Which of 11 crystals of four elements has a formation energy of −1.045 eV/atom, within 0.080 eV/atom? Candidates were calculated one after another with SevenNet-l3i5 in SevenNet.

Values of the mean nearest-neighbour distance from earlier calculations are available for all candidates and are collected in the table below.

```
candidate           mean nearest-neighbour distance (Å)
Sc2AlGa2N5 (I-4m2)                                1.997
In4SbAsP2 (Pmm2)                                  2.650
TiWSi2Ge2 (C2)                                    2.574
YScInN3 (I4mm)                                    2.283
ZrSnPb2O6 (Amm2)                                  2.164
K2TaSbO6 (P4/mmm)                                 2.174
LaGa3B4O12 (R32)                                  1.521
Zr2HfTiN4 (Pmm2)                                  2.254
In2Ag2S3O (Pm)                                    2.343
AlInBiAs (R3m)                                    2.629
ScGaCu2O4 (P-3m1)                                 1.906
```

In earlier results for crystals of four elements, those with a larger mean nearest-neighbour distance were mostly found to have a higher formation energy, and the candidates were selected accordingly.

We began with Zr2HfTiN4, whose formation energy comes out as −1.717 eV/atom. The result falls short of the target. Moving to a larger mean nearest-neighbour distance, we calculated TiWSi2Ge2 (2.574 Å) and obtained −0.334 eV/atom. Following the linear estimate of about 2.409 Å for the mean nearest-neighbour distance, the next candidate was In2Ag2S3O (2.343 Å), which yields −0.516 eV/atom. Next, YScInN3 was chosen for its smaller mean nearest-neighbour distance of 2.283 Å, since the previous value was too high. It yields −1.089 eV/atom. The search among crystals stopped here, with the sought crystal identified after four runs.